Value of pressure giving a required lattice parameter a for TaCuAg2Te4 (P-42m)

Runs with r2SCAN in the unnamed plane-wave code determine at which pressure the lattice parameter a of TaCuAg2Te4 (P-42m) comes to 6.1884 Å, within 0.0200 Å. Calculations can be run at 0, 1.5, 3 and 6 GPa only.

At 0 GPa the result is 6.3980 Å. So far the result is too high, and because pressure usually shortens the lattice parameters, the search moves to 3 GPa: 6.1765 Å. The result is within the tolerance, and the search stops.